This search concerned the biaxial strain in the (010) plane needed for Sc2AlIn3N6 (P1) to reach a density of 5.109 g/cm³, within 0.008 g/cm³. The density was calculated with PBE, using VASP. Runs were possible at -1.5, -0.75, 0, +0.75 and +1.5 % and at no intermediate or further settings.

The search began at 0 %, which gave 5.188 g/cm³.
The result up to this point had been too high. As stretching a crystal usually lowers its density, +0.75 % lay on the side that should correct this, and it gave 5.147 g/cm³.
A linear estimate from the last two runs put the target at about +1.45 %, so the next run was made at the nearest available setting, +1.5 %. It gave 5.106 g/cm³.
This was within the tolerance, and the search ended there.